Calculations with r2SCAN+rVV10 in VASP are run on 10 crystals of space group I-4 in turn. The aim is a band gap of 4.29 eV. The tolerance is 0.08 eV. Before these calculations, the structures had been relaxed with PBEsol. For all candidates, the mean atomic mass is known in advance. It is listed in the following table.

```
candidate,mean atomic mass (u)
ZrSnTe4,120.06
Si5GeN8,23.22
Tl2CdTe4,147.37
ZrSnS4,56.36
GaInCu2S4,54.98
CaIn2Te4,111.45
YV2InO8,36.13
ZrSnSe4,87.64
Ga2CdTe4,108.89
ZnHgSiSe4,87.13
```

The choice of candidates is guided by earlier results for crystals of space group I-4. In these, the band gap is mostly smaller when the mean atomic mass is higher. Candidate one is YV2InO8. It yields 2.42 eV. The target is higher than this result. The next choice is Si5GeN8, whose mean atomic mass is lower, at 23.22 u. It gives 4.24 eV. Its result matches the target of 4.29 eV within the tolerance. This crystal is the one sought.